We want the strain along [1-100] under uniaxial stress at which MoSe2 (P6_3/mmc) has a density of 7.154 g/cm³, within 0.005 g/cm³. To find it, runs are made with PBE+D3(BJ) in VASP 6.6.1. Calculations can be run only at the following settings: -2.25, -1.5, -0.75 and 0 %.

We begin at 0 %, which gives 7.120 g/cm³. The current value is too low. It is known that stretching a crystal usually lowers its density, so the appropriate next step is −0.75 %, for which the value is 7.154 g/cm³. That is close enough to the target to count, and the search ends here.